Of 11 crystals of space group I4_1/amd, we looked for one with a maximum zone-centre phonon frequency without LO shift of 181 cm⁻¹ to within 30 cm⁻¹, calculating the maximum zone-centre phonon frequency without LO shift with PBEsol in GPAW 26.7.0 for one candidate at a time.

From earlier calculations, the candidates had the following values of mean nearest-neighbour distance:

| candidate | mean nearest-neighbour distance (Å) |
|---|---|
| AlAg | 2.81 |
| HgCl | 2.66 |
| InPO4 | 1.67 |
| Sn | 3.01 |
| TiO2 | 1.93 |
| In | 3.02 |
| LuNbO4 | 1.89 |
| HfO2 | 2.06 |
| AgSn | 3.03 |
| TaBO4 | 1.57 |
| Sb | 3.07 |

We relied on a trend seen earlier for crystals of space group I4_1/amd, where those with a larger mean nearest-neighbour distance mostly had a lower maximum zone-centre phonon frequency without LO shift.

We started with TiO2, which gave 627 cm⁻¹.

The value exceeded the target, so we moved to a larger mean nearest-neighbour distance and took HgCl (2.66 Å), which gave 191 cm⁻¹.

This was the crystal being looked for, and the search ended there.